# The band gap of films that contain magnesium and the search for a target value

Among 10 films that contain magnesium, one with a band gap of 1.434 eV (tolerance 0.100 eV) is sought. Each candidate is calculated in turn with PBE in Quantum ESPRESSO.

From earlier calculations, the candidates have the following mean nearest-neighbour distances.

| candidate | crystal structure | film | mean nearest-neighbour distance (Å) |
|---|---|---|---|
| MgCuAs(001) | P4/nmm | 12.6 Å | 2.634 |
| MgZnF4(100) | Cmmm | 10.1 Å | 1.998 |
| MgSiN2(010) | Pna2_1 | 16.2 Å | 1.815 |
| Mg2ZnO3(001) | Immm | 13.6 Å | 2.077 |
| MgV2O6(010) | C2/m | 3.5 Å | 1.732 |
| MgZnCdO3(11-20) | P3m1 | 4.7 Å | 1.945 |
| Mg2MnB6(001) | C2/m | 6.2 Å | 1.883 |
| MgHg2(100) | I4/mmm | 3.9 Å | 2.953 |
| La9Mg2In(111) | – | 9 Å, Mg at the surface | 3.464 |
| CaMgSn2O6(0001) | – | 10 Å, Ca at the surface | 2.059 |

Guide: for films that contain magnesium, earlier results show a smaller band gap mostly where the mean nearest-neighbour distance is larger. Start with La9Mg2In(111): 0.000 eV. The result is too low. MgHg2(100), with the smaller mean nearest-neighbour distance of 2.953 Å, follows and gives 0.000 eV. Too low, hence MgCuAs(001), with mean nearest-neighbour distance 2.634 Å, which is smaller. It gives 0.000 eV. Below the target, so a smaller mean nearest-neighbour distance is needed: Mg2ZnO3(001), at 2.077 Å, gives 1.445 eV. This is the crystal sought. The search took four runs.